Target: minimum direct gap of InAuCl4 (C2/m) equal to 2.445 eV within 0.009 eV, varying pressure. Method HSE06, code VASP 6.6.1. Structures were not relaxed at this level but taken from a PBE+D3(BJ) relaxation. The setting can only take the values 0, 0.5, 1 and 2 GPa.

First run, at 0 GPa: 2.273 eV. Result of the first run is too low, and it was taken at the outermost setting. The search therefore continues on the only side left, with 0.5 GPa, giving 2.315 eV. The last two runs, joined by a straight line, reach the target at roughly 2.05 GPa. At 2 GPa, the nearest possible setting, the result is 2.444 eV. That is close enough to 2.445 eV to be within the tolerance, so no further runs are needed.